The biaxial strain in the (010) plane at which TiO2 (Pbcn) reaches a target strain normal to the plane

We look for the biaxial strain in the (010) plane at which the strain normal to the plane of TiO2 (Pbcn) reaches -0.496 % within 0.100 %, and answer this with PET-MAD-S 1.6+D3(BJ) calculations in UPET 0.3.1. The available settings are -1, -0.5, +0.5 and +1 %, and no others.

We start at -0.5 % and obtain 0.510 %. The current result is too high. It is known that a crystal that is stretched in a plane usually gets thinner across it. The search accordingly steps to +0.5 %, where the value becomes -0.507 %. The value falls within the tolerance, and the search concludes here. An interpolation between the runs places exactly -0.496 % at about +0.489 %.